Calculations with PET-OMAD-S+D3(BJ) in UPET were used to find at which pressure the volume per atom of CO2 (Pbcn) came to 12.356 Å³, within 0.200 Å³. Runs were possible only at 0, 2, 4 and 8 GPa.

A first run was made at 0 GPa, giving 15.016 Å³. The last value was too high. The next setting, 4 GPa, was taken from the side indicated by the fact that pressure lowers the volume per atom, and the run gave 11.386 Å³. A linear estimate from the last two runs put the target at about 2.9 GPa, so the next run was at 2 GPa, the closest setting available. It gave 12.417 Å³. That value was close enough to 12.356 Å³, and the search stopped there, having taken three runs.